Search among crystals that contain bismuth for a crystal with the wanted formation energy

The goal is a formation energy of -0.6936 eV/atom, with a tolerance of 0.0700 eV/atom. We go through 8 crystals that contain bismuth one at a time and calculate the formation energy with optB88-vdW in SIESTA. The table below lists the known mean atomic mass for every candidate.

| candidate | structure | mean atomic mass (u) |
|---|---|---|
| Ge2BiSb3Se8 | C222 | 96.52 |
| CaCdBiF | P4/nmm | 95.12 |
| MnBiS3 | C2/m | 72.02 |
| CaHgBiF | P4/nmm | 117.16 |
| Bi3As | Cm | 175.47 |
| PdBiSe | P2_13 | 131.46 |
| Ni2SnBi | P-6m2 | 111.27 |
| PdBi2 | I4/mmm | 174.79 |

The search draws on earlier results for crystals that contain bismuth, which show that a higher mean atomic mass mostly comes with a higher formation energy.

For the first candidate, Ge2BiSb3Se8, the calculation yields a formation energy of -0.1941 eV/atom. This is too high, so the next candidate has a lower mean atomic mass: MnBiS3, at 72.02 u. It gives -0.6490 eV/atom. That identifies the crystal in question, which ends the search after two runs.